Identifying a crystal with a prescribed surface energy among films that contain silicon

The question considered here is which of 10 films that contain silicon reaches a surface energy of 2.64 J/m² to within 0.06 J/m². Calculations in Quantum ESPRESSO 7.5 with PBEsol address it, candidate by candidate. Earlier calculations provide the mean nearest-neighbour distance for every candidate. These values are collected below.

| candidate | crystal structure | film | mean nearest-neighbour distance (Å) |
|---|---|---|---|
| ZrPtSi2(100) | Pmn2_1 | 8.1 Å | 2.525 |
| CoNiSi2(110) | P4/mmm | 5.9 Å | 2.341 |
| VSi2(0001) | P6_422 | 10.5 Å | 2.464 |
| NiPtSiGe(100) | Pmn2_1 | 5.3 Å | 2.319 |
| Pt2SiGe(010) | Pmc2_1 | 18.1 Å | 2.415 |
| Si4Ge2SnC3(100) | I-4m2 | 5.2 Å | 1.982 |
| HfPdSi(001) | Pnma | 15.0 Å | 2.553 |
| Si3Ge2C(100) | I-4m2 | 7.2 Å | 2.132 |
| TiPdSi2(100) | Pmn2_1 | 3.9 Å | 2.455 |
| CsKSiF6(110) | F-43m | 9.1 Å | 1.964 |

Among films that contain silicon, a larger mean nearest-neighbour distance has generally been found to accompany a higher surface energy in earlier results. The selection of candidates is guided accordingly.

The search begins with ZrPtSi2(100), for which the calculation gives 1.39 J/m².

Since the result falls short of the target, the next candidate is chosen with a larger mean nearest-neighbour distance. This is HfPdSi(001), with a mean nearest-neighbour distance of 2.553 Å, and its calculation yields 2.63 J/m².

As this value is within the tolerance of the target, the search is concluded, and this crystal is the one sought.